A crystal with an effective electron mass of 0.53 mₑ (tolerance 0.08 mₑ) is sought among 8 crystals of 5 elements. Each candidate is calculated in turn, using PBEsol in CP2K. Relaxation of the structures had been done with PBE in advance. The table below lists the band gap for each candidate, as obtained in earlier calculations.

| candidate | band gap (eV) |
|---|---|
| YTaNbAlO8 (P2) | 3.39 |
| K4Na2Al2AsP3 (Cm) | 1.25 |
| ZrHfTiGeO8 (I-4) | 3.17 |
| K4Na2Al2As3P (Cm) | 1.03 |
| K2NaAlAsP (Ima2) | 1.14 |
| Ba4ZrHfSn2O12 (I4/mmm) | 1.87 |
| KLiTaNbO6 (R3) | 2.56 |
| YInSiGeO7 (P1) | 2.98 |

Previous results show that, for crystals of 5 elements, the band gaps and effective electron masses mostly rise together: a larger band gap goes with a larger effective electron mass. The choice was made accordingly.

1. K2NaAlAsP is calculated first: 0.17 mₑ.
2. To raise the value, Ba4ZrHfSn2O12 is calculated (band gap 1.87 eV, larger): 0.29 mₑ.
3. Linear estimate: band gap about 3.33 eV. The closest remaining candidate is YTaNbAlO8, at 3.39 eV. Result: 3.72 mₑ.
4. The value exceeds the target. A smaller band gap is chosen, that of KLiTaNbO6 (2.56 eV), giving 0.85 mₑ.

Search closed without a match. From the results so far and the rule used to guide the search, the wanted crystal is expected to have a band gap between 1.87 eV and 2.56 eV, but none of the untried candidates falls in that range. The closest result was obtained for Ba4ZrHfSn2O12, at 0.29 mₑ. Runs made: four runs.